Goal: the biaxial strain in the (001) plane at which the in-plane stress of Li2ZrO3 (C2/c) reaches -2.09 GPa, within 0.20 GPa. Calculations use rigid-ion Morse in LAMMPS 22 Jul 2025. Calculations can be done for -1, -0.5, +0.5 and +1 % and for no other settings.

The first run is at +1 %. It gives 1.94 GPa. The result is too high. From physics, more stretching needs more tensile stress. That points to -0.5 % as the next setting. -0.5 % gives -1.09 GPa. By a straight line through the last two results, the target lies near -1.00 %. -1 % is the closest setting available. It yields -2.23 GPa. The target was -2.09 GPa. This result is within the tolerance. No further runs are needed.